# Finding the pressure that gives ScGaIn2N4 (Cm) a desired band gap

To find out which pressure gives ScGaIn2N4 (Cm) a band gap of 0.98 eV, within 0.01 eV, we carry out a series of PBEsol calculations in VASP 6.6.1. Calculations are available only at the following settings: 0, 2.5, 5 and 7.5 GPa.

Starting at 7.5 GPa, the result is 1.14 eV.

Starting at the limit of the range, the first run gave too high a value. The remaining settings all lie on one side of it. Of these, 2.5 GPa comes next. Its run gives 1.04 eV.

Following a straight line through the previous two results leads to about -0.5 GPa, so the next run is at 0 GPa. It gives 0.98 eV.

This is close enough to 0.98 eV to end the search, which took three runs in total.